# Finding the biaxial strain in the (001) plane that sets the in-plane stress of NbIr2RuO8 (Cmm2)

The task is to find the biaxial strain in the (001) plane at which NbIr2RuO8 (Cmm2) has an in-plane stress of 2.136 GPa, within 0.200 GPa. Each trial is a SevenNet-l3i5 calculation in SevenNet 0.13.0. We are restricted to the settings -1, -0.5, +0.5 and +1 %, since runs are possible at these and at no others.

The opening run is made at +0.5 %, and it returns 1.175 GPa. Our value is too low at this stage. Since more stretching needs more tensile stress, the next setting to try is +1 %, and it gives 2.251 GPa. This is within the tolerance, so the search stops here. Interpolated between the runs, the setting for exactly 2.136 GPa comes out at about +0.947 %.